To determine which of 12 crystals that contain calcium has a minimum direct gap of 2.05 eV (tolerance 0.10 eV), successive PBE calculations were performed in FLEUR MaX-R8.1, one candidate at a time.

The mean atomic mass, which is already known for every candidate, is listed below.

```
candidate	mean atomic mass (u)
CaCd2P2 (P-3m1)	65
CaLiF3 (cubic perovskite)	21
Ca4Sb2O (I4/mmm)	60
CaTiO3 (cubic perovskite)	27
Ca2SbPO6 (Fm-3m)	33
CaTe2 (Pa-3)	98
CaCdAsI (Pmm2)	89
CaO (rock salt)	28
CaYAlO4 (I4mm)	31
SrCaTi2O6 (P4/mmm)	32
CaMgH4 (P2_1/m)	11
BaCaTi2O6 (P4/mmm)	37
```

Earlier data for crystals that contain calcium suggest that the mean atomic mass and the minimum direct gap vary in opposite directions: where the mean atomic mass is higher, the minimum direct gap is mostly smaller. The choice of candidates followed this pattern.

The search started with Ca2SbPO6, yielding 3.16 eV.

To lower the value, a candidate with a higher mean atomic mass was selected. Ca4Sb2O, with 60 u, gave 1.19 eV.

With the result below the target, the search moved to BaCaTi2O6, whose mean atomic mass is lower at 37 u, and obtained 2.02 eV.

As the value lies within the tolerance, this is the crystal sought, found after three runs.